## Selecting among films that contain oxygen by electron affinity

This part of the data set looks for a crystal among 10 films that contain oxygen whose electron affinity is 2.348 eV, to within 0.100 eV. Candidates are calculated one after the other with PW91 in GPAW. The calculations start from crystal structures that had previously been relaxed with PBE. The table below shows the band gap of every candidate, as known from earlier calculations.

| candidate | crystal structure | film | band gap (eV) |
|---|---|---|---|
| NbInO4(001) | P2/c | 7.8 Å | 2.28 |
| Li2O(110) | antifluorite | 8.2 Å | 3.34 |
| Y2O3(0001) | R-3c | 7.6 Å | 2.50 |
| ZnO(110) | zinc blende | 11.5 Å | 1.10 |
| SiGeO4(100) | Cmmm | 12.3 Å | 2.55 |
| HfO2(100) | P4_2/nmc | 5.4 Å | 2.56 |
| Ga2O3(0001) | R-3c | 4.5 Å | 2.26 |
| SiO2(001) | P4_12_12 | 7.1 Å | 3.93 |
| BaWO4(001) | I4_1/a | 9.7 Å | 4.48 |
| MgBe3O4(010) | Cm | 5.7 Å | 4.03 |

For films that contain oxygen, earlier results show that the band gap and the electron affinity mostly move in opposite directions, with a larger band gap usually meaning a smaller electron affinity. This pattern guided which candidates were tried.

For Li2O(110), the first crystal tried, the result is 1.515 eV.

To bring the value up, the search turns to SiGeO4(100), which has a smaller band gap of 2.55 eV. Its result is 5.546 eV.

The result is too high. A crystal with a larger band gap is chosen next, namely HfO2(100), with 2.56 eV, and the calculation gives 2.401 eV.

This crystal is therefore the one the search was looking for, found after three runs.